The aim is a mean nearest-neighbour distance of 2.5850 Å for NaSr2OsS6 (Fm-3m), with a tolerance of 0.0030 Å. The required pressure is located by a series of PBE calculations in SIESTA. The settings considered here are restricted to 0, 1.5, 3 and 6 GPa.

At 6 GPa, a value of 2.5259 Å is obtained.

It is known that pressure usually brings the atoms closer together. With the current value too low, the calculation was therefore repeated at 1.5 GPa, which yielded 2.5664 Å.

From a straight line through the two most recent results, the target is expected at about -0.6 GPa. The run is made at 0 GPa, the nearest available setting, and gives 2.5835 Å.

With this value, the target of 2.5850 Å is met within the tolerance, so the search was ended after three runs.